Matching a target mean nearest-neighbour distance within a set of crystals that contain nitrogen

Sought: which of 10 crystals that contain nitrogen has a mean nearest-neighbour distance of 2.1287 Å, within 0.0200 Å. The mean nearest-neighbour distance is calculated with r2SCAN+D3(BJ) in GPAW, one candidate at a time.

Known in advance for all candidates is the mean atomic mass, given in the following table.

| candidate | mean atomic mass (u) |
|---|---|
| MgGeN2 (P3m1) | 31.2 |
| InB5PN5 (P3m1) | 22.5 |
| AlB3N4 (P-6m2) | 14.4 |
| Ga2AsN (P-4m2) | 57.1 |
| Mo2N (R-3m) | 68.6 |
| GaBPN (P-6m2) | 31.4 |
| B4AsN3 (P-6m2) | 20.0 |
| Ga3BP3N (Amm2) | 40.9 |
| AlGa2N3 (P3m1) | 34.7 |
| Li3N (P6/mmm) | 8.7 |

Earlier results for crystals that contain nitrogen show that those with a higher mean atomic mass mostly have a larger mean nearest-neighbour distance. This was used to guide the choice.

1. A first calculation, for GaBPN, gives 1.8570 Å.
2. To bring the result up, Ga2AsN is calculated next, with a higher mean atomic mass of 57.1 u. It gives 2.1383 Å.

With this, a crystal matching the target of 2.1287 Å is identified. The search ends here.